At which strain along [0001] under uniaxial stress does the volume per atom of YMn6Sn6 (P6/mmm) reach 18.20 Å³, within 0.02 Å³? Calculations with SevenNet-l3i5 in SevenNet 0.13.0 are used to find out. Runs can be performed at -1.2, 0, +1.2 and +2.4 % and at no other settings.

The search begins at 0 %, which gives 17.89 Å³.

The value so far is too low. Since stretching a crystal usually gives it more volume, the next setting is +2.4 %. It gives 18.19 Å³.

The target was 18.20 Å³. This result is within the tolerance, so no further run is needed.